Which of 12 crystals that contain indium has a minimum direct gap of 3.250 eV, within 0.200 eV? To answer this, the minimum direct gap is calculated for one candidate at a time with PBE0 in the unnamed code. The structures used had previously been relaxed with PBEsol.

Known values of mean atomic mass for the candidates are as follows.

| candidate | mean atomic mass (u) |
|---|---|
| Ga2InAs3 (P3m1) | 79.8 |
| GaInAs2 (R3m) | 83.6 |
| ScInN2 (R-3m) | 46.9 |
| Sc3InN4 (R-3m) | 38.2 |
| GaInAs2 (P3m1) | 83.6 |
| Cs2InAgF6 (Fm-3m) | 60.2 |
| AlGaIn4P6 (P3m1) | 61.8 |
| Sc2GaInN4 (P2_1/m) | 41.3 |
| GaInCu2Se4 (I-4) | 78.4 |
| AlIn4Sb2P3 (R3m) | 82.3 |
| Sc2GaInSiO8 (Cm) | 33.1 |
| InAs (zinc blende) | 94.9 |

Earlier results for crystals that contain indium show that those with a higher mean atomic mass mostly have a smaller minimum direct gap. This trend, which holds for crystals that contain indium, guides the choice of candidates.

1. The search starts with AlGaIn4P6, which gives 2.034 eV.
2. That falls short, so the next candidate is ScInN2, with a lower mean atomic mass of 46.9 u. The calculation gives 3.349 eV.

The crystal sought has therefore been found, after two runs.